At which strain along [110] under uniaxial stress does the minimum direct gap of PbTe (rock salt) come to 1.429 eV, within 0.010 eV? I answered this with GLLB-SC calculations in GPAW 26.7.0. I took the crystal structures as relaxed with HSE06 and did not relax them again. The available settings are 0, +1.5, +3 and +4.5 %. No runs are possible between or beyond these values.

The search began at +4.5 %, with a result of 1.268 eV. Starting from the extreme setting gave a result below the target, so there was only one direction left to go. I moved to +3 %, and the result was 1.360 eV. Drawing a straight line through the last two results, I expected the target near +1.9 %. The closest setting I could use was +1.5 %, which gave 1.433 eV. Since this lies within the tolerance, no further runs were needed. The search took three runs in total.